## Which of the films that contain hafnium has the density of states near the Fermi level we want

Which of 10 films that contain hafnium has a density of states near the Fermi level of 1.494 states/eV per atom, within 0.040 states/eV per atom? To find out, we run PBEsol calculations in SIESTA 5.4.2, one candidate per run.

Here is the mean nearest-neighbour distance for every candidate, taken from earlier calculations:

```
candidate        crystal structure                     film  mean nearest-neighbour distance (Å)
HfGaNi2As(100)                I4mm                    7.6 Å                                 2.36
Hf2In5(100)                 P4/mbm                    5.1 Å                                 3.03
Hf5Si4Sn6(0001)                  –  13 Å, Si at the surface                                 2.77
ZrHf3(10-10)                     –  11 Å, Zr at the surface                                 3.09
HfN(10-10)               NiAs type                    8.2 Å                                 2.20
Hf3Ti2Ta4(100)                   –   7 Å, Ta at the surface                                 2.82
HfTiSi4(001)                     –   9 Å, Hf at the surface                                 2.56
ZrHfRu2(110)                     –   9 Å, Zr at the surface                                 2.72
HfTiRu2(110)                     –   9 Å, Ti at the surface                                 2.60
HfTi2(100)                       –   7 Å, Ti at the surface                                 2.79
```

Going by earlier results for films that contain hafnium, those whose mean nearest-neighbour distance is larger mostly have a density of states near the Fermi level that is higher. That steers the next pick.

The search opens with HfGaNi2As(100), with a density of states near the Fermi level of 0.665 states/eV per atom.

Below the target. Next is Hf3Ti2Ta4(100), whose mean nearest-neighbour distance is larger at 2.82 Å, giving 1.520 states/eV per atom.

So the search ends at Hf3Ti2Ta4(100), with 1.520 states/eV per atom, after two runs.